Which of 16 crystals that contain hafnium has a Young's modulus of 162.8 GPa, within 10.0 GPa? Runs with PET-OMat-S in UPET test one candidate at a time. The candidates and their formation energy, as known from earlier calculations, are as follows.

| candidate | formation energy (eV/atom) |
|---|---|
| HfCu (CsCl type) | -0.100 |
| ZrHf2TiN4 (C2/m) | -1.788 |
| HfRuN2 (P4/mmm) | -0.667 |
| HfTiNbN3 (Imm2) | -1.523 |
| HfTaC2 (P-6m2) | -0.596 |
| HfTiCuP3 (Pmm2) | -0.700 |
| Hf4AlN3 (P6_3/mmc) | -1.469 |
| Zr3HfTi2N6 (Cm) | -1.769 |
| Hf8AlGe3 (P422) | -0.564 |
| Hf4CN3 (Pm-3m) | -1.644 |
| Zr3Hf2CN4 (I4mm) | -1.659 |
| Hf2VC3 (I4/mmm) | -0.710 |
| Hf3Ga2 (P4/mbm) | -0.442 |
| Hf4Tl2Sn (Cmmm) | 0.098 |
| HfGe2N4 (Cc) | -0.535 |
| Zr3HfN4 (Cmmm) | -1.820 |

The choice uses a trend seen before in crystals that contain hafnium. Crystals of this kind with a higher formation energy mostly have a lower Young's modulus.

HfCu is calculated first. The Young's modulus is 81.1 GPa. The result is too low. Next is a crystal with a lower formation energy: HfTaC2, with -0.596 eV/atom. It gives 204.7 GPa. A straight line through the last two results puts the target at a formation energy of about -0.428 eV/atom. Of the candidates left, Hf3Ga2 comes nearest with -0.442 eV/atom, and it gives 168.0 GPa. This crystal is the one sought. The search ends.